**Setting the minimum direct gap of Mg4Zn3O7 (R-3m) through the biaxial strain in the (0001) plane**

The aim is to find the biaxial strain in the (0001) plane at which Mg4Zn3O7 (R-3m) has a minimum direct gap of 4.26 eV, to within 0.01 eV. Calculations use mBJ in VASP. Structures were taken from an earlier relaxation with r2SCAN. Runs are possible only at -3, -2, -1 and 0 %.

The search begins at −3 %, which gives 4.41 eV. The first run was at an end of the available range, and the result came out too high. This leaves settings on one side only. The next choice is −1 %, which gives 4.32 eV. A linear estimate from the last two runs puts the target near +0.3 %. We run at 0 %, the closest setting, and get 4.26 eV. That is close enough to 4.26 eV. No further runs are needed.

Table of all runs, in the order carried out:

| strain (%) | minimum direct gap (eV) |
|---|---|
| −3 | 4.41 |
| −1 | 4.32 |
| 0 | 4.26 |